Finding the biaxial strain in the (0001) plane that gives InN (wurtzite) a chosen mean nearest-neighbour distance

PBEsol calculations in GPAW are used to find the biaxial strain in the (0001) plane at which the mean nearest-neighbour distance of InN (wurtzite) equals 2.1634 Å to within 0.0010 Å. Runs are available at 0, +1, +2 and +3 % and at no other settings.

A first calculation at 0 % returns 2.1532 Å. The value obtained so far is too low. Since stretching a crystal usually moves its atoms apart, the next run uses +2 %, which gives 2.1712 Å. Drawing a straight line through the last two points puts the target near +1.1 %. We run the closest available setting, +1 %, and obtain 2.1636 Å. This is within the tolerance, so the search is complete.